### A search over the pressure for a target density of LaGaO3 (cubic perovskite)

I ask at which pressure the density of LaGaO3 (cubic perovskite) reaches 7.27 g/cm³, within 0.01 g/cm³, and answer this with MACE-MPA-0 calculations in MACE 0.3.16. Only the settings 0, 2, 4 and 6 GPa could be computed, so the answer has to be chosen from among them.

A first calculation at 0 GPa results in 7.12 g/cm³. At this point my result was too low. It is known that pressure raises the density, so the next setting I chose was 4 GPa, and it yielded 7.27 g/cm³. This is close enough to 7.27 g/cm³ to meet the tolerance, and I stopped there.